Question: at which biaxial strain in the (0001) plane does the minimum direct gap of Na2TaNbO6 (R3) reach 4.362 eV, within 0.008 eV? Answered by calculations with PBE in CP2K 2026.2. Only the following settings are open for runs: -1.5, -0.75, 0, +0.75 and +1.5 %.

Starting at 0 %, the result is 4.300 eV.
Too low. One run does not show which way to go, so a second run at +0.75 %: 4.256 eV.
The last two runs, joined by a straight line, put the target near -1.06 %. At -0.75 %, the nearest setting, the result is 4.335 eV.
From a linear estimate through the last two points, the target lies at about -1.26 %. The nearest setting available is -1.5 %, which gives 4.357 eV.
That meets the target 4.362 eV within tolerance. Search stopped after four runs.